Goal: find among 13 crystals that contain antimony a crystal whose maximum zone-centre phonon frequency without LO shift is 313.07 cm⁻¹, within 10.00 cm⁻¹. Each candidate was calculated separately with PET-OMAD-S in UPET 0.3.1. The table below lists the mean nearest-neighbour distance of each candidate, taken from earlier calculations.

| candidate | structure | mean nearest-neighbour distance (Å) |
|---|---|---|
| In3Sb3As2P4 | Cm | 2.5894 |
| Al2GaSb2P | P3m1 | 2.5063 |
| Ga5SbAs2P2 | I-4m2 | 2.4266 |
| Cs2AgSbCl6 | Fm-3m | 2.8611 |
| In5SbAs4 | Imm2 | 2.6534 |
| GaAlSb2 | I-42d | 2.6510 |
| Ga5SbAs6 | Pmm2 | 2.4755 |
| Tl2BiSbS4 | C2/m | 2.8575 |
| AlIn2Sb2P | Imm2 | 2.6221 |
| AlSbPN | P3m1 | 2.1912 |
| Al4Sb2AsP | Cm | 2.4745 |
| Al2SbAs | P3m1 | 2.5198 |
| AlIn2Sb2N | Imm2 | 2.4191 |

Earlier results had shown that, for crystals that contain antimony, the mean nearest-neighbour distance and maximum zone-centre phonon frequency without LO shift mostly move in opposite directions, a larger mean nearest-neighbour distance going with a lower maximum zone-centre phonon frequency without LO shift. This informed the choice.

The first candidate was In5SbAs4, and its maximum zone-centre phonon frequency without LO shift came out as 216.83 cm⁻¹. This was too low, so a crystal with a smaller mean nearest-neighbour distance came next: Al2SbAs, whose mean nearest-neighbour distance is 2.5198 Å. It gave 343.93 cm⁻¹. Joining the last two results by a straight line gave a mean nearest-neighbour distance of about 2.5522 Å. We took In3Sb3As2P4, the nearest remaining candidate at 2.5894 Å, and got 310.97 cm⁻¹. It was within the tolerance, so this crystal was the one sought and the search stopped.